Here's a search through 13 crystals of space group P3m1 for a formation energy of 0.290 eV/atom (tolerance 0.070 eV/atom). Each formation energy is a PBEsol calculation in VASP 6.6.1, done one candidate at a time. Here are the candidates with their known mean atomic mass:

```
candidate,mean atomic mass (u)
Ga2InSb2N,85.30
LaScAlN3,42.14
CoCu3Pt2,106.62
Ge2PbTe2Se,114.44
MgZnNF,30.67
Si4Ge7Sn5,75.89
GeSnPb2,151.44
ZnCoSeO,54.82
ZnCdHgSe3,102.55
InCuAgPd3,100.92
La5YO9,61.83
FeNiSbI,90.80
Y3Sc2InAs6,76.75
```

The earlier results for crystals of space group P3m1 point to a trend: a higher mean atomic mass mostly goes along with a higher formation energy. That's what guides the choice here. Ge2PbTe2Se comes first, at -0.222 eV/atom. That's too low, so next is a crystal with a higher mean atomic mass: GeSnPb2, at 151.44 u. It gives 0.287 eV/atom. This crystal fits 0.290 eV/atom, which means the search is over after two runs.